Adjustment of pressure to meet a density specification for Ba2TiSnO6 (P4/mmm)

Question: at which pressure does the density of Ba2TiSnO6 (P4/mmm) reach 6.69 g/cm³, within 0.01 g/cm³? Calculations with PET-MAD-S 1.6+D3(BJ) in UPET are used to answer it. Runs are available only at 0, 2, 4 and 6 GPa.

A first calculation at 4 GPa returns 6.85 g/cm³.

So far the value is too high, and pressure raises the density. On that basis 2 GPa is next. Outcome: 6.77 g/cm³.

A straight line through the last two runs reaches the target at about 0.0 GPa. The nearest available setting is 0 GPa, which gives 6.69 g/cm³.

That is within tolerance of the target, so the search stops here.